At which share of As replaced by Sb does the mean nearest-neighbour distance of SnAs (rock salt) reach 2.9767 Å, within 0.0090 Å? Calculations with PET-OMAD-S in UPET answer this. Calculations can be done for 0, 25, 50, 75 and 100 % and for no other setting.

The search begins with a run at 0 %, which gives 2.8553 Å.

The first run sat at the edge of the available settings. Its value came out too low. All remaining candidates lie on one side, and 25 % is next. It yields 2.9071 Å.

A straight line through the last two runs reaches the target at about 59 %. The nearest available setting is 50 %. It gives 2.9554 Å.

The value moved toward the target but did not reach it. A run further on, at 100 %, gives 3.0411 Å.

Since the target falls between the results at 50 % and 100 %, 75 % comes next. There the value is 3.0006 Å.

Between 50 % and 75 % the result passes the target of 2.9767 Å. Still, neither setting comes within the tolerance. We report 50 %, with 2.9554 Å, as the closest. The target would be reached at about 62 % on a straight line between them.